# Finding the thickness of a film with (10-10) faces at which GaP (wurtzite) reaches a chosen ionisation energy

Calculations with revPBE in GPAW 26.7.0 are used to find out which thickness of a film with (10-10) faces brings the ionisation energy of GaP (wurtzite) to 5.164 eV, to within 0.006 eV. The crystal structures used here had been relaxed beforehand with a different method, PBE. Calculations can only be carried out at the following settings: 6.7, 10.1, 13.5 and 16.8 Å.

The value at 13.5 Å, the first setting tried, is 5.134 eV. This is lower than the target. To see which direction helps, a second run is made at 6.7 Å, with a result of 5.234 eV. The results at 6.7 Å and 13.5 Å are on either side of the target. The next run is therefore at 10.1 Å, between them, and gives 5.161 eV. The result is within the tolerance, so the search is complete after three runs.